We want the share of Te replaced by Se that brings the mean nearest-neighbour distance of HgTe (zinc blende) to 2.6767 Å, with a tolerance of 0.0080 Å. To find it, we run calculations with r2SCAN in the unnamed plane-wave code at several settings. The available settings are limited to 0, 25, 50, 75 and 100 %.

We start at 50 %. The result is 2.7365 Å. Too high so far. To see which way the value moves, we make a second run at 75 %, which gives 2.7083 Å. Since the last change went the right way but not far enough, the next setting is 100 %. It gives 2.6779 Å. We are within the tolerance now, and the search stops.